### Using biaxial strain in the (111) plane to adjust the in-plane stress of ZnS (zinc blende)

Our task is to find the biaxial strain in the (111) plane that brings the in-plane stress of ZnS (zinc blende) to -0.561 GPa, within 0.100 GPa. Each trial is a calculation with Stillinger-Weber, run in LAMMPS. Runs can only be made at -1, -0.5, +0.5 and +1 %.

The search begins at +1 %, and this run gives 0.921 GPa. Here the result is too high. Since more stretching needs more tensile stress, we can tell where to look rather than guess. The next run uses +0.5 %, and it yields 0.472 GPa. A linear estimate from the last two runs puts the target at about -0.65 %. The closest setting we can use is -0.5 %, and it gives -0.550 GPa. The result lies within the tolerance, so no further runs are needed.